The task is to find the biaxial strain in the (10-10) plane at which the mean nearest-neighbour distance of Mn2SeS (P3m1) reaches 2.431 Å, within 0.001 Å. Each run is a PBEsol calculation in GPAW. Runs are available only at the following settings: -0.8, 0, +0.8 and +1.6 %.

A first calculation at 0 % gives 2.426 Å. The current value is too low. Since stretching a crystal usually moves its atoms apart, the next run uses +1.6 %, which gives 2.436 Å. A straight line through the last two runs reaches the target at about +0.80 %. The nearest available setting is +0.8 %, which gives 2.431 Å. This is within the tolerance of the target, and the search ends after three runs.